This entry documents a search among 11 crystals of space group Pm for a band gap of 3.69 eV (tolerance 0.10 eV), evaluating candidates individually with mBJ in VASP. The crystal structures were relaxed beforehand with PBE. For every candidate, the mean atomic mass is available in advance, as shown here.

```
candidate   mean atomic mass (u)
SiGeSn2O8                   38.8
HfSn3O8                     55.2
Si2GeSnO8                   31.3
Si2GeN4                     26.4
Cs3KAg2Bi2                 133.9
AlBP2                       24.9
AlIn5P6                     65.6
Cd5HgTe3S3                 103.5
GaIn3As4                    89.2
Si2Ge3PbN8                  42.4
ScGa3In4N8                  51.6
```

In earlier results for crystals of space group Pm, the band gap was mostly smaller when the mean atomic mass was higher. This tendency is used to select among the candidates. Si2Ge3PbN8 is taken first. Its band gap comes out as 2.15 eV. Since the result is below target, Si2GeN4 is chosen for its lower mean atomic mass of 26.4 u. It gives 4.65 eV. On a straight line through the last two points, the target corresponds to a mean atomic mass of approximately 32.5 u. The nearest remaining crystal, Si2GeSnO8 (31.3 u), gives 3.74 eV. This value lies within the tolerance, which identifies the crystal sought. The search stops after three runs.